At which pressure does the lattice parameter b of Cu3Au4PdSn4 (C2/m) come to 12.829 Å? The tolerance is 0.005 Å. Runs are done with LDA in the unnamed code. The available settings are 0, 1.5, 3 and 6 GPa. No others can be run.

First setting 0 GPa. The value comes out as 12.853 Å. Pressure usually shortens the lattice parameters. The value so far is too high. So 3 GPa is tried next. It gives 12.807 Å.

A straight line through the last two runs reaches the target at about 1.6 GPa. The nearest available setting is 1.5 GPa. It gives 12.828 Å. Done. 1.5 GPa, with 12.828 Å. Total: three runs.